## Search of crystals that contain gallium for a wanted density of states near the Fermi level

Among 11 crystals that contain gallium, which one reaches a density of states near the Fermi level of 0.455 states/eV per atom, within 0.020 states/eV per atom? Candidates are calculated one by one with r2SCAN+SOC in VASP 6.6.1. All calculations start from structures already relaxed with r2SCAN.

Below is the mean atomic mass of each candidate, which is known in advance.

```
candidate          mean atomic mass (u)
GaInSbAs (P3m1)                    95.3
GaInSbP (P3m1)                     84.3
TiGaO3 (R3c)                       33.1
GaAuS2 (P-3m1)                     82.7
GaAuSe2 (P-3m1)                   106.2
Al4GaCo5 (P4/mmm)                  47.2
GaFeCo2 (Heusler)                  60.9
Ga2TeS (P4/mmm)                    74.8
Mn5Al4Ga (P4/mmm)                  45.2
GaAuTe2 (P-3m1)                   130.5
MnGa2 (P4/mmm)                     64.8
```

For crystals that contain gallium, earlier results suggest that a higher mean atomic mass usually comes with a lower density of states near the Fermi level, so the choice follows that trend.

1. First up is Ga2TeS, which gives 0.328 states/eV per atom.
2. Since the result is below the target, I picked Al4GaCo5, with a lower mean atomic mass of 47.2 u, and got 0.445 states/eV per atom.

This crystal matches 0.455 states/eV per atom within tolerance, which ends the search.